### How to tune the density of WMo3 (P2/m) through the strain along [100] under uniaxial stress

We look for the strain along [100] under uniaxial stress at which WMo3 (P2/m) has a density of 12.586 g/cm³. A result within 0.010 g/cm³ of this counts as a match. All runs use PBEsol in Quantum ESPRESSO. Only the following settings are open to us for calculations: 0, +1.5, +3 and +4.5 %. Any answer must come from one of these.

To start, we run the calculation at 0 %. It gives 12.727 g/cm³. Let us use what we know from physics. The current value is too high, and stretching a crystal usually lowers its density. That points us toward +1.5 %, and the calculation gives 12.658 g/cm³. A linear estimate from the last two runs puts the target at about +3.1 %. The nearest setting we can use is +3 %, which gives 12.582 g/cm³. That result lies within the tolerance, and we can stop here. The search took three runs.